### Value of the pressure for a chosen change in volume per atom in AlAgSe2 (I-42d)

Which pressure gives AlAgSe2 (I-42d) a change in volume per atom of -2.779 %, within 0.100 %? Runs with PBEsol+D3(BJ) in GPAW 26.7.0 settle the question. Calculations are available only at the following settings: 0.5, 1, 1.5 and 2 GPa.

The search begins at 0.5 GPa, with a result of -0.707 %. Because the first setting lay at the limit of the range and the value came out too high, only one side is left to search. The run at 1.5 GPa gives -2.092 %. The last two runs, joined by a straight line, meet the target at about 2.00 GPa. The run at 2 GPa, the nearest available, gives -2.740 %. This is within the tolerance, which ends the search after three runs.